Among 9 crystals that contain germanium, which one has an effective electron mass of 0.289 mₑ, within 0.010 mₑ? We calculate the effective electron mass one candidate at a time with SCAN in VASP. The starting point is a set of structures relaxed with rev-vdW-DF2, a different method from the one behind these results.

Here is the minimum direct gap for each candidate, taken from earlier calculations:

| candidate | minimum direct gap (eV) |
|---|---|
| GeSnSe2 (Cmc2_1) | 0.35 |
| GeSnS2 (Cmc2_1) | 1.22 |
| GeSnS2 (Pmc2_1) | 1.37 |
| GeSnO2 (Pmc2_1) | 1.90 |
| ZnGeSn2O4 (Cm) | 1.40 |
| MgGeO2 (P4mm) | 1.11 |
| GeSnO2 (Cmc2_1) | 2.42 |
| Ge2BiSbTe5 (P3m1) | 0.31 |
| ScGe2SbTe5 (P3m1) | 0.37 |

We lean on earlier results for crystals that contain germanium here, which show that those with a larger minimum direct gap mostly also have a larger effective electron mass. We start with GeSnO2 (Cmc2_1), and its effective electron mass comes out as 0.439 mₑ. The value lies above the target. A crystal with a smaller minimum direct gap should help, so ZnGeSn2O4 (1.40 eV) is next, giving 1.472 mₑ. That went the wrong way: ZnGeSn2O4 takes us further from the target, which shows the minimum direct gap alone doesn't decide it. We keep going. We're above the target, so we pick Ge2BiSbTe5, whose minimum direct gap of 0.31 eV is smaller. That gives 0.102 mₑ. Drawing a straight line through the last two points, the target should sit near a minimum direct gap of 0.46 eV. The closest remaining candidate is ScGe2SbTe5, at 0.37 eV, which gives 0.289 mₑ. That settles it: this crystal is the one we were looking for.